Using PBE in VASP 6.6.1, we calculate the electron affinity of 11 films that contain carbon one at a time until one reaches 2.81 eV, within 0.09 eV. Structural relaxation had been carried out beforehand with PBEsol, and these structures were used without change. Each candidate's band gap is known from earlier calculations. These values are shown below.

```
candidate       crystal structure              film  band gap (eV)
TiSiC2(11-20)                 R3m             9.5 Å           0.78
Si2GeC(11-20)                P3m1             6.9 Å           0.15
SnGeSiC(11-20)                R3m             7.5 Å           0.15
AlInTeC(11-20)                R3m             3.9 Å           1.40
Si4GeC(010)                  Imm2             3.6 Å           0.19
Si3GeC2(100)                 Imm2             9.4 Å           0.56
BaCO3(100)                   C2/m             6.7 Å           3.86
Al2CS(11-20)                 P3m1             8.6 Å           1.36
Y2H2C(11-20)                P-3m1             7.3 Å           0.15
Sc2CS(11-20)                 P3m1             5.6 Å           1.03
SiC(110)              zinc blende  15.4 Å, H-capped           1.68
```

The choice of candidates is guided by earlier results for films that contain carbon, in which a larger band gap usually came with a smaller electron affinity.

A first calculation on SnGeSiC(11-20) yields 4.34 eV. As the value is too high, the next candidate should have a larger band gap. For SiC(110), with 1.68 eV, the calculation gives 3.40 eV. This is too high, so a crystal with a larger band gap is chosen next: BaCO3(100), with a band gap of 3.86 eV. It gives 1.48 eV. The search can be summarised briefly. Its guiding rule and the values found so far indicate a band gap between 1.68 eV and 3.86 eV for the wanted crystal. No candidate left to try has a value in that window, and so the search concludes without a result. Across the three runs, the value nearest the mark was 3.40 eV, obtained for SiC(110).